Finding the shear strain between [110] and [001] at which the minimum direct gap of YAl2GaN4 (P-42m) is 2.57 eV, within 0.01 eV, took several RPBE calculations in SIESTA 5.4.2, which I describe below. The crystal structures themselves had been relaxed beforehand with PBEsol. Runs are possible only at 0, +1.8, +3.6 and +5.4 %, so that is the set of settings to choose from.

At 0 %, the first calculation came out at 2.72 eV. With the first run at the very end of the range and its value too high, there was just one direction left to go. +1.8 % came next and gave 2.71 eV. Since the last step helped but did not go far enough, I pushed on to +3.6 %, where the result was 2.65 eV. From a linear estimate based on the last two runs, the target should lie near +6.0 %, so I went to the nearest available setting, +5.4 %, and got 2.57 eV. Since this lies within the tolerance, the search was complete after four runs.